At which share of Se replaced by Te does the mean nearest-neighbour distance of ZrSe2 (single layer) come to 2.88 Å, within 0.01 Å? Calculations with PBEsol in VASP answer this. Only the settings 0, 25, 50, 75 and 100 % are available for this search.

The search begins at 50 %, which yields 2.74 Å. Too low so far. Since one run cannot show the direction, the search tries 25 % next, which gives 2.70 Å.

The direction was wrong. The next run, at 100 % on the opposite side, gives 2.88 Å. This result is close enough to 2.88 Å, and the search ends after three runs.

The runs above are summarized in the next table, in the order in which they took place.

| share replaced (%) | mean nearest-neighbour distance (Å) |
|---|---|
| 50 | 2.74 |
| 25 | 2.70 |
| 100 | 2.88 |